The task is to find the biaxial strain in the (10-10) plane that brings the mean nearest-neighbour distance of Ge3N4 (P31c) to 1.837 Å, within 0.001 Å. Each run is a PET-OMAD-S calculation in UPET. Runs are available only at -2, -1, 0, +1 and +2 %.

First run: at 0 %, the result is 1.834 Å.

At this point the value is too low. A known fact helps here: stretching a crystal usually moves its atoms apart. It points the search toward +1 %. The value for +1 % is 1.841 Å.

The search ends without a match. Settings 0 % and +1 % sit next to each other. Their results enclose 1.837 Å. Neither is close enough. The best run is 0 %, giving 1.834 Å. A linear estimate places the target at about +0.4 %.